## Selection of crystals of four elements by effective hole mass

Which of 10 crystals of four elements has an effective hole mass of 1.096 mₑ, within 0.050 mₑ? The effective hole mass is calculated for one candidate at a time with r2SCAN+rVV10 in VASP 6.6.1. The calculations use structures relaxed earlier with PBE. The minimum direct gap of each candidate, known from earlier calculations, is listed below.

```json
[
  {"candidate": "YAlGa2N4", "structure": "Pm", "minimum direct gap (eV)": 2.4},
  {"candidate": "NaCaLaBr6", "structure": "P312", "minimum direct gap (eV)": 4.2},
  {"candidate": "Y6ScInN8", "structure": "C2/m", "minimum direct gap (eV)": 1.1},
  {"candidate": "SrCd4PbO6", "structure": "Cmmm", "minimum direct gap (eV)": 1.7},
  {"candidate": "NaCaLaCl6", "structure": "P312", "minimum direct gap (eV)": 5.0},
  {"candidate": "LuAlGa2S6", "structure": "R3", "minimum direct gap (eV)": 1.6},
  {"candidate": "Ge5SnTe4Se2", "structure": "Cm", "minimum direct gap (eV)": 0.7},
  {"candidate": "LaScAl2O6", "structure": "I-42m", "minimum direct gap (eV)": 3.5},
  {"candidate": "LuAl2GaS6", "structure": "R3", "minimum direct gap (eV)": 2.3},
  {"candidate": "LaYAl2O6", "structure": "P4/mmm", "minimum direct gap (eV)": 3.7}
]
```

In earlier results for crystals of four elements, those with a larger minimum direct gap mostly showed a larger effective hole mass. Candidates are chosen with this in mind.

1. NaCaLaBr6 is taken first and gives 1.259 mₑ.
2. Too high, so the search turns to a smaller minimum direct gap, choosing LaScAl2O6 (3.5 eV), which gives 1.074 mₑ.

This meets the target of 1.096 mₑ within the tolerance, so the crystal is the one looked for.